It is asked which of 12 crystals that contain carbon has a density of 2.58 g/cm³, within 0.20 g/cm³. The density is calculated with SevenNet-0 in SevenNet for one candidate at a time. The mean atomic mass of each candidate is already known and is listed in the table below.

```
candidate	structure	mean atomic mass (u)
Ge3SnPb3C	Cm	121.28
TiCrC2	R-3m	30.97
Zr2HfC3	Immm	66.16
NaAuC2N2	R-3	45.33
CaHgC2O6	R-3	36.07
Si3GeSnC3	R3m	38.95
MoC	rock salt	53.98
NaLiMgC2O6	R3	15.84
Mo4BP2C	P-3m1	58.57
TiNb2C3	Immm	44.95
Hf8C3N3	Cm	107.57
Ca3Zr3Sn2C2	P-4m2	65.53
```

For crystals that contain carbon, a higher mean atomic mass has mostly been found to go with a higher density in earlier results, and the choice of the next candidate is guided accordingly. The calculation is first performed for NaAuC2N2, yielding a density of 4.04 g/cm³. A crystal with a lower mean atomic mass is needed because the last value is too high. The choice falls on TiCrC2 (mean atomic mass 30.97 u), which gives 5.62 g/cm³. Against the expectation from the rule of thumb, the value for TiCrC2 lies further from the target. It follows that the mean atomic mass is not all that matters, and further candidates are examined. To lower the result, a crystal with a lower mean atomic mass is required, and NaLiMgC2O6, with 15.84 u, is selected. It gives 2.48 g/cm³. With 2.48 g/cm³, NaLiMgC2O6 meets the target of 2.58 g/cm³, after three runs.